Problem: at which thickness of a film with (110) faces does the ionisation energy of InAs (zinc blende) reach 5.296 eV, to within 0.002 eV? We answer this with HSE06 calculations in VASP. The crystal structures had been relaxed with PBE before these calculations. Keep in mind that calculations are available only at 4.4, 6.6, 8.8 and 10.9 Å, so the answer has to be one of these settings.

We start at 10.9 Å and obtain 5.240 eV. A value that is too low at an extreme setting leaves only one direction open. Accordingly, 8.8 Å was examined next, and it gave 5.292 eV. Not far enough yet. A run further along, at 6.6 Å, yields 5.296 eV. This is within the tolerance, so the search stops here.